At what pressure does the lattice parameter a of Al4CoNi3 (P4/mmm) reach 2.90 Å, within 0.01 Å? Calculations with MEAM in LAMMPS were used to find out. Bear in mind that we can only look at 0, 1.5, 3 and 6 GPa, since those are the settings for which runs can be done here.

The search begins at 0 GPa, which gives 2.94 Å. The value so far is too high. Since pressure usually shortens the lattice parameters, the next setting to try is 3 GPa, which gives 2.92 Å. A straight line through the last two runs reaches the target at about 6.0 GPa. The nearest available setting is 6 GPa, which gives 2.90 Å. This is within the tolerance of the target, so the search stops here after three runs.

All runs mentioned so far are collected in the following table, in the order they were carried out.

```
pressure (GPa)  a (Å)
0                2.94
3                2.92
6                2.90
```